# Step by step: matching a target minimum direct gap among films that contain germanium

Among 12 films that contain germanium, we look for one whose minimum direct gap comes to 0.8 eV, allowing 0.1 eV either way. We calculate the minimum direct gap with PBEsol in VASP 6.6.1, one crystal at a time.

The table below lists the mean nearest-neighbour distance of each candidate, known from earlier calculations.

<table>
<tr><th>candidate</th><th>crystal structure</th><th>film</th><th>mean nearest-neighbour distance (Å)</th></tr>
<tr><td>HfGeO4(001)</td><td>I4_1/a</td><td>7.8 Å</td><td>1.832</td></tr>
<tr><td>Ge4Br(111)</td><td>–</td><td>13 Å, H-capped, Br at the surface</td><td>2.398</td></tr>
<tr><td>Ge4SnTe2S3(11-20)</td><td>R3m</td><td>8.1 Å</td><td>2.530</td></tr>
<tr><td>GeSnO4(010)</td><td>Cmmm</td><td>13.1 Å</td><td>1.933</td></tr>
<tr><td>PbGeO3(001)</td><td>C2/m</td><td>20.1 Å</td><td>1.947</td></tr>
<tr><td>SiGePbC(11-20)</td><td>P3m1</td><td>3.8 Å</td><td>2.020</td></tr>
<tr><td>Mg2Ge(111)</td><td>antifluorite</td><td>3.7 Å</td><td>2.712</td></tr>
<tr><td>SiGe2Pb(11-20)</td><td>P3m1</td><td>4.2 Å</td><td>2.439</td></tr>
<tr><td>MgGeO3(001)</td><td>C2/m</td><td>6.2 Å</td><td>1.884</td></tr>
<tr><td>GeO2(100)</td><td>rutile</td><td>6.6 Å</td><td>1.848</td></tr>
<tr><td>Ge3Pb2Te5(11-20)</td><td>–</td><td>10 Å, Pb at the surface</td><td>2.847</td></tr>
<tr><td>TiGeO4(010)</td><td>Cmmm</td><td>6.4 Å</td><td>1.843</td></tr>
</table>

Earlier calculations on films that contain germanium show a trend that guides our choice: crystals of this kind with a larger mean nearest-neighbour distance mostly have a smaller minimum direct gap.

Our first choice is PbGeO3(001), and the calculation gives 1.2 eV. Since the value exceeds the target, the next candidate should have a larger mean nearest-neighbour distance. The calculation for SiGePbC(11-20), whose mean nearest-neighbour distance is 2.020 Å, gives 0.9 eV. Because this result is within the tolerance, this crystal is the one we were looking for.